The question was which of 12 crystals that contain aluminium had a band gap of 2.97 eV, within 0.10 eV. I calculated the band gap for one candidate at a time with revPBE+D3(BJ) in GPAW 26.7.0. Before these runs, the structures had already been relaxed with PBEsol. Here is the mean atomic mass for each candidate, which was known beforehand.

| candidate | mean atomic mass (u) |
|---|---|
| Al3Ga2In3N8 (Cm) | 42 |
| Al2O3 (R-3c) | 20 |
| Al3InO6 (R3) | 29 |
| GaAlN2 (P3m1) | 31 |
| AlGaO3 (R-3) | 29 |
| Al5Sb2As2P (Cm) | 56 |
| AlInO3 (R3c) | 38 |
| Al2BiAs (R3m) | 84 |
| Al5Sb3AsP (Cm) | 61 |
| Al5As4P (Imm2) | 47 |
| Al2SbAs (R3m) | 63 |
| Al5Ga2InN8 (Cm) | 31 |

I relied on a trend seen in earlier results for crystals that contain aluminium: a higher mean atomic mass mostly came with a smaller band gap. I started with Al5Sb3AsP, which gave 0.89 eV. The result fell short, so the next pick was AlInO3, which has a lower mean atomic mass (38 u). That gave 2.58 eV. That was too low, so I took a crystal with a lower mean atomic mass next: GaAlN2, with a mean atomic mass of 31 u. It gave 3.00 eV. That was within the tolerance of the target, so this crystal was the one I was looking for.